### Volume per atom needed for a chosen pressure in PtSb (rock salt)

This search finds the volume per atom for which the pressure of PtSb (rock salt) equals −2.9 GPa within 0.4 GPa. Calculations: PBEsol, VASP. The available settings are 20.077, 20.897, 21.306 and 21.361 Å³. No other settings can be run.

The first run, at 21.306 Å³, gives −5.1 GPa. The current value is too low, and a smaller volume means a higher pressure. We therefore try 20.077 Å³ and get 2.9 GPa. From the last two runs, a straight line hits the target at roughly 20.968 Å³. At 20.897 Å³, the closest setting, the result is −2.8 GPa. This lies within the tolerance of the target. The search took three runs.